## Screening crystals that contain zirconium for a target band gap

Sought is the one among 12 crystals that contain zirconium whose band gap equals 3.296 eV within 0.200 eV. Each candidate is calculated in turn with r2SCAN+rVV10 using VASP. All calculations use structures relaxed beforehand with r2SCAN.

Already available for all candidates is the mean atomic mass, listed here.

```
candidate   structure  mean atomic mass (u)
ZrNbN2         P4/nmm                    53
Sr3ZrTi2O9     P4/mmm                    40
ZrRuPb2O6      P4/mmm                    70
ZrTiO4             Pc                    34
Sr3Zr2O7       I4/mmm                    46
ZrNb2Mo3N6       P3m1                    54
Sr2ZrTiO6      P4/mmm                    41
ZrHfMoN3         P3m1                    68
ZrSi2GeO8        P3m1                    29
CaZrO3           Pnma                    36
ZrNbO4           Pmmm                    41
Zr2As3PS12         Pm                    46
```

Since earlier results for crystals that contain zirconium show a smaller band gap mostly where the mean atomic mass is higher, the candidates are chosen with this in mind. The first candidate is Zr2As3PS12, with a band gap of 1.430 eV. For ZrTiO4, chosen for its lower mean atomic mass of 34 u after a result that was too low, the calculation gives 3.275 eV. This is the crystal that was looked for, and the search ends here.